**Target band gap among crystals that contain titanium**

Among 12 crystals that contain titanium, we look for one with a band gap of 3.30 eV within 0.10 eV. The band gap is calculated for one candidate at a time with PW91 in GPAW 26.7.0. The structures were not relaxed with the method used here but with PBE.

The table gives the known mean atomic mass for every candidate.

```
candidate            mean atomic mass (u)
TiSiO4 (R-3m)                       23.32
ZrHfTi2O8 (I-4m2)                   41.12
TiGe2SnO6 (Amm2)                    40.78
ZrTiZn2O6 (R3)                      36.58
TiO2 (Pbcn)                         26.62
CsTiCl3 (P6_3/mmc)                  57.43
ZrTiNbN3 (Imm2)                     45.67
TiNbAl2Ru4 (P4/mmm)                 74.88
ZrHfTi2N4 (Pmmm)                    52.68
ZrTiSn2O6 (Amm2)                    47.25
Zr2HfTiO8 (P-4m2)                   44.73
TiVCrN3 (P3m1)                      32.14
```

Among crystals that contain titanium, a higher mean atomic mass mostly goes with a smaller band gap. This is known from earlier results. We use it to choose the next candidate. The first candidate is TiGe2SnO6, with a band gap of 1.40 eV. The result is below the target. A lower mean atomic mass is chosen next: TiO2, with 26.62 u, which gives 2.59 eV. Since the value is too low, TiSiO4 is taken next for its lower mean atomic mass of 23.32 u. The result is 3.25 eV. This value is within the tolerance. The search ends with this crystal, after three runs.